# Target band gap of ZrHf2TiO8 (Pm): search over the biaxial strain in the (001) plane

The biaxial strain in the (001) plane is varied until the band gap of ZrHf2TiO8 (Pm) lies within 0.006 eV of 3.135 eV. The band gap is obtained with PBEsol in Quantum ESPRESSO 7.5. Only the settings -3, -1.5, 0, +1.5 and +3 % are available for calculation.

A first calculation at -3 % gives 3.147 eV.

At the starting setting, which lies at one end of the range, the value came out too high. All remaining candidates lie on one side of this setting. Of these, -1.5 % was run next. Its result is 3.133 eV.

This result matches the target of 3.135 eV within the tolerance. The search ends here, after two runs.

An interpolation between the runs gives about -1.71 % for exactly 3.135 eV.